## Screening of crystals of space group R3m for a target refractive index

Calculations with PBE in VASP were performed for one candidate at a time, to identify which of 14 crystals of space group R3m has a refractive index of 1.80 within 0.05. For each candidate, the minimum direct gap is available from earlier calculations and is given in the following table.

```
candidate  minimum direct gap (eV)
RbTaO3                       3.171
NaScPBr                      2.220
AgNO3                        2.176
KLiTa2O6                     2.679
ScAgPBr                      1.705
RbScPBr                      2.126
KScPBr                       2.160
HfTiPb2O6                    2.766
NaCNO                        4.594
CsKICl                       3.793
Tl3SbS3                      1.612
CsNaICl                      3.512
CsScPBr                      1.848
K2ZrAlBO6                    3.465
```

Earlier results for crystals of space group R3m show that those with a larger minimum direct gap mostly have a lower refractive index. This trend guided the choice of candidates.

1. The first candidate is CsNaICl, with a refractive index of 1.67.
2. This is below the target, so a crystal with a smaller minimum direct gap was chosen next: RbTaO3, whose minimum direct gap is 3.171 eV. It gives 2.27.
3. A straight line through the last two results puts the target at a minimum direct gap of about 3.438 eV. Of the remaining candidates, K2ZrAlBO6 (3.465 eV) comes nearest and gives 1.79.

With this result within the tolerance, the search is complete. It required three runs.